Finding one of the sheets that contain bromine with the wanted ionisation energy

Which of 10 sheets that contain bromine has an ionisation energy of 7.325 eV, within 0.080 eV? To answer this, we calculated the ionisation energy of the candidates one at a time, with PBE+D3(BJ) in the unnamed code. For each of the candidates, the mean nearest-neighbour distance is available from previous calculations, as shown below.

| candidate | form | mean nearest-neighbour distance (Å) |
|---|---|---|
| AuBr | 3 layers | 2.49 |
| NaLiNb2Br12 | single layer | 2.55 |
| CdBr2 | turned 180°, Br over a deeper Br | 2.80 |
| CaCdBr4 | 2 layers | 2.82 |
| HfBrN | 3 layers | 2.33 |
| IrBr3 | 2 layers | 2.50 |
| CrBr2 | 4 layers | 2.53 |
| AlBr3 | single layer | 2.51 |
| LiBiBr2Cl2 | single layer | 2.67 |
| Nb2SeS3Br4 | 3 layers | 2.43 |

The selection was guided by the trend seen earlier for sheets that contain bromine, in which a larger mean nearest-neighbour distance mostly comes with a higher ionisation energy. For CdBr2, the first candidate, the ionisation energy turned out to be 7.193 eV. This is too low, so we turned next to a crystal with a larger mean nearest-neighbour distance, namely CaCdBr4, whose mean nearest-neighbour distance is 2.82 Å. It gave 7.355 eV. That matches the target of 7.325 eV, and the search was complete.